A search through crystals of space group C222 for a specific band gap

To find which of 10 crystals of space group C222 has a band gap of 1.551 eV within 0.100 eV, I calculated the band gap for one candidate at a time with SCAN in VASP 6.6.1. Before these calculations, the structures had been relaxed with a different method, PBE. The table below gives the known mean atomic mass of each candidate.

| candidate | mean atomic mass (u) |
|---|---|
| ZrPb2O6 | 67 |
| Hf2TiWSi8 | 68 |
| SnC2O6 | 27 |
| Ti2NbVSi8 | 39 |
| Si2GeS6 | 36 |
| ZrHfMo2O8 | 49 |
| Si2CO6 | 18 |
| Ge2SnO6 | 40 |
| AuBi8Sb | 199 |
| ZrHfGe2O8 | 45 |

Earlier results for crystals of space group C222 show that those with a higher mean atomic mass mostly have a smaller band gap. That is a useful guide when choosing the next candidate.

For Ti2NbVSi8, the first one tried, the band gap is 0.000 eV. To bring the value up, the next candidate needs a lower mean atomic mass. That is Si2CO6, with 18 u, which gives 6.325 eV. Fitting a straight line to the last two results gives a mean atomic mass of about 34 u. The remaining candidate closest to that is Si2GeS6 (36 u), and it comes out at 1.573 eV. So this crystal is the one, found after three runs.